Screening crystals of two elements for a target maximum zone-centre phonon frequency without LO shift

The task is to find which of 8 crystals of two elements has a maximum zone-centre phonon frequency without LO shift of 245 cm⁻¹, within 10 cm⁻¹. We shall calculate the maximum zone-centre phonon frequency without LO shift with PBE+U in VASP 6.6.1, taking one candidate after another. From earlier calculations we already know the volume per atom of each candidate:

```
candidate	volume per atom (Å³)
ZnF2 (rutile)	11.61
ZrS (rock salt)	17.86
MgF2 (rutile)	11.28
LuS (rock salt)	19.44
CdF2 (rutile)	16.14
CaF2 (rutile)	16.34
GdS (rock salt)	22.04
LaS (rock salt)	25.39
```

A helpful pattern from earlier results on crystals of two elements is that a larger volume per atom usually comes with a lower maximum zone-centre phonon frequency without LO shift. We follow it when choosing.

Our first calculation is for MgF2, and it gives 493 cm⁻¹. Since the value is too high, we look for a larger volume per atom. LuS has 19.44 Å³, and its result is 275 cm⁻¹. The last two results define a straight line that reaches the target at a volume per atom of about 20.56 Å³. GdS, with 22.04 Å³, is the closest of the remaining crystals, and it gives 259 cm⁻¹. A linear estimate from the last two results suggests a volume per atom of about 24.31 Å³. Among those left, LaS is nearest at 25.39 Å³. Its result is 252 cm⁻¹. That is close enough to the target of 245 cm⁻¹, so the search ends with this crystal.